Determination of the biaxial strain in the (001) plane that yields a prescribed volume per atom in AlIn5N6 (P-4m2)

The biaxial strain in the (001) plane at which the volume per atom of AlIn5N6 (P-4m2) reaches 14.57 Å³, within 0.01 Å³, is sought here by calculations with LDA in SIESTA. The settings considered here are restricted to 0, +0.75, +1.5 and +2.25 %.

The search is begun at 0 %, where 14.40 Å³ is found. It is known that stretching a crystal usually gives it more volume. With the current value too low, the calculation was therefore repeated at +1.5 %, which yielded 14.52 Å³. A straight line through the last two runs reaches the target at about +2.13 %. The nearest available setting, +2.25 %, gives 14.57 Å³. The result is therefore sufficiently close to the target of 14.57 Å³, and no further runs were needed.